Target: density of 5.4 g/cm³ ± 0.3 g/cm³ among 13 crystals of space group Pm. Candidates are calculated one by one with PBE in CP2K 2026.2. The table lists the mean atomic mass, known beforehand, for each candidate.

```
candidate,mean atomic mass (u)
CaHfCu7Hg3,105.4
Zr3TiSi4,54.2
PdPtSiGe,100.6
Zn4Se3S,66.3
Co3NiSi2Ge2,54.6
ZrNiPd2Ge4,81.7
ZrCoPt2Si4,81.6
ScGa3In4N8,51.6
Pt2Ir2Si3Ge,116.4
Ni2IrRuSi4,65.4
TaW3Mo2B2P2,100.8
BaSr3Zr4O12,47.9
HfNiIr2Si4,91.7
```

Among crystals of space group Pm, a higher mean atomic mass has mostly gone with a higher density in earlier results. The search uses this to pick candidates. The search starts at Pt2Ir2Si3Ge, which gives a density of 12.6 g/cm³. Too high, so a crystal with a lower mean atomic mass is next: Zr3TiSi4 (mean atomic mass 54.2 u). It gives 5.3 g/cm³. This crystal matches the target within the tolerance, which ends the search after two runs.